## Identifying, among crystals that contain hafnium, a crystal of given shear modulus

Which of 10 crystals that contain hafnium has a shear modulus of 20 GPa, within 5 GPa, is determined by calculating the shear modulus of one candidate at a time with PET-OMAD-S in UPET 0.3.1.

For each candidate, the formation energy from earlier calculations is given in the following table.

| candidate | structure | formation energy (eV/atom) |
|---|---|---|
| HfTiN2 | Pmmn | -1.9313 |
| HfTiSi4N8 | Pm | -1.2309 |
| ZrHfSi4 | P-1 | -0.7140 |
| HfSi2Ge2SnN8 | P1 | -0.5615 |
| MgHfBi2 | R-3m | -0.1278 |
| Hf2Ti3VN6 | Cm | -1.8055 |
| Hf4Si3Ge | P2/m | -0.5365 |
| Zr2HfC3 | I4/mmm | -0.9574 |
| HfCdAu2Sn2 | R3m | -0.2837 |
| ZrHfNb2N4 | P-6m2 | -1.6277 |

The selection relies on a trend seen in earlier results for crystals that contain hafnium: a higher formation energy mostly accompanies a lower shear modulus.

ZrHfNb2N4 is calculated first. Its shear modulus is 138 GPa. Since the value exceeds the target, the search moves to a higher formation energy and takes MgHfBi2 (-0.1278 eV/atom). Its result is 22 GPa. The result agrees with the target of 20 GPa within the tolerance, and this crystal is therefore the one that was sought.